### Locating a target volume per atom for TaNbP2 (Pmm2) by scanning the strain along [100] under uniaxial stress

The target is a volume per atom of 15.43 Å³ (within 0.01 Å³) for TaNbP2 (Pmm2). Calculations with PBEsol in Quantum ESPRESSO locate the required strain along [100] under uniaxial stress. Runs are available at -1, -0.5, 0, +0.5 and +1 % and at no intermediate values.

A first calculation at +1 % returns 15.58 Å³. The value so far is too high. Since stretching a crystal usually gives it more volume, the next run uses +0.5 % and gives 15.55 Å³. The linear estimate from the last two runs is about -1.50 %. At -1 %, nearest to it, the result is 15.44 Å³. This value is within the tolerance, and the search stops here after three runs.